**Which of the crystals of two elements comes closest to the target electronic permittivity**

We set out to find which of 8 crystals of two elements has an electronic permittivity of 9.25, within 0.20, calculating the electronic permittivity with PBEsol in VASP for one candidate at a time.

As a starting point, the band gap of each candidate, obtained in earlier calculations, is given in the table below.

```
candidate    structure  band gap (eV)
SrO          NiAs type           2.95
CsBr         CsCl type           4.43
LiCl         CsCl type           4.44
BeS        zinc blende           2.91
ZnO2              Pa-3           2.15
Mg3P2            P-3m1           1.11
As2O3            P-3m1           0.75
TiO2          P4_12_12           3.28
```

Among crystals of two elements, a larger band gap has generally gone together with a lower electronic permittivity in earlier results, so the search was steered accordingly.

1. A first calculation, for CsBr, yielded an electronic permittivity of 3.18.
2. That was lower than wanted, so the search continued with ZnO2, which has a smaller band gap at 2.15 eV. Its result was 4.23.
3. This is too low, so we turned next to a crystal with a smaller band gap, namely As2O3, whose band gap is 0.75 eV. It gave 11.17.
4. A linear estimate from the latest two points places the target at a band gap of about 1.14 eV, and Mg3P2, whose band gap of 1.11 eV is closest among those left, gave 9.32.

That matches the target of 9.25, and the search was complete.